## Search over pressure for a specified change in volume per atom of Al2GaInSbAs3 (P2_1)

The aim is to establish, by PW91 calculations in SIESTA 5.4.2, the pressure at which the change in volume per atom of Al2GaInSbAs3 (P2_1) equals −4.76 % to within 0.30 %. Only the settings 1.5, 3, 4.5 and 6 GPa are available for calculation.

At 1.5 GPa the result is −2.43 %.

Because the first setting was at the edge of the range and its value was too high, the remaining settings all lie in one direction. 3 GPa follows and returns −4.60 %.

The result is within tolerance of the target of −4.76 %, and the search closes here.